This search aims to identify, among 14 crystals that contain mercury, one whose formation energy equals -1.195 eV/atom within 0.040 eV/atom. The formation energy of each candidate is computed individually with PBEsol in VASP.

The table below gives the known mean atomic mass of every candidate.

| candidate | structure | mean atomic mass (u) |
|---|---|---|
| Zn2Hg3Te4Se | Imm2 | 132 |
| Ba2CrHgS4 | P4/mmm | 82 |
| ZnHg3Te2Se2 | Pm | 135 |
| Hg8Te4Se3S | C2/m | 149 |
| V12CdHgGe2 | Fm-3 | 67 |
| Cd5HgTeSe5 | Cm | 107 |
| Cd3Hg5S8 | P3m1 | 100 |
| Nd2HgGeO6 | P4/mmm | 66 |
| Li2HgSiSe4 | Aem2 | 70 |
| Hg5TeSe2S2 | I-4m2 | 135 |
| HgPbSe | P4/nmm | 162 |
| CdHgAsBr | R3m | 117 |
| HgTe2I | Pmma | 146 |
| MgCd2HgTe4 | I-4 | 120 |

Earlier results show a trend for crystals that contain mercury: those with a higher mean atomic mass mostly have a higher formation energy. Candidates are chosen with this in mind.

Beginning with Cd3Hg5S8, the calculation yields a formation energy of -0.340 eV/atom.

As the value is too high, a candidate with a lower mean atomic mass is selected, namely Nd2HgGeO6, with 66 u. Its result is -1.904 eV/atom.

A straight line through the last two results puts the target at a mean atomic mass of about 81 u. Of the remaining candidates, Ba2CrHgS4 comes closest (82 u), and it gives -1.187 eV/atom.

The crystal thus meets the target of -1.195 eV/atom, and the search concludes.